We are looking for a Young's modulus of 67 GPa, within 10 GPa, among 13 crystals that contain carbon. The Young's modulus is calculated for one crystal at a time, with PET-MAD-S 1.6 in UPET. Earlier calculations give the volume per atom for each candidate, as listed here.

| candidate | structure | volume per atom (Å³) |
|---|---|---|
| TaNb2C3 | Immm | 11.279 |
| VWCN | R3m | 9.686 |
| Hf2Ta3C5 | C2/m | 11.575 |
| Ge3C | Cm | 16.919 |
| Si7SnC8 | Pm | 11.040 |
| Zr2Hf2PC3 | R-3m | 14.100 |
| Si5CN8 | I-4 | 8.874 |
| SiSn3C4 | P-43m | 14.465 |
| RuWCN | Pmn2_1 | 10.369 |
| Ca2Y2Sb2C | P-6m2 | 29.184 |
| LaRuC | P4/nmm | 19.278 |
| Ta3NbC4 | Pmmm | 11.144 |
| ZrNbC2 | P4/mmm | 12.078 |

To choose the next candidate, we use a trend from earlier results for crystals that contain carbon: where the volume per atom is larger, the Young's modulus is mostly lower.

1. The first candidate is LaRuC. Its Young's modulus comes out as 124 GPa.
2. Since the result exceeds the target, the next candidate has a larger volume per atom. This is Ca2Y2Sb2C (29.184 Å³), which gives 63 GPa.

This crystal fits the target, and the search is done.